PtSe2 (CdI2 type), density. Want 10.20 g/cm³, within 0.01 g/cm³. Will scan strain along [0001] under uniaxial stress. LDA calculations in GPAW. Settings are limited to -2, -1, 0, +1 and +2 %. Other values cannot be run.

Initial setting +2 %. Got 10.06 g/cm³. +1 % is next, because stretching a crystal usually lowers its density and the value so far is too low. It gives 10.13 g/cm³. From a straight line through the last two results: about 0.0 %. Nearest setting, 0 %, gives 10.20 g/cm³. This meets the target of 10.20 g/cm³. Done after three runs.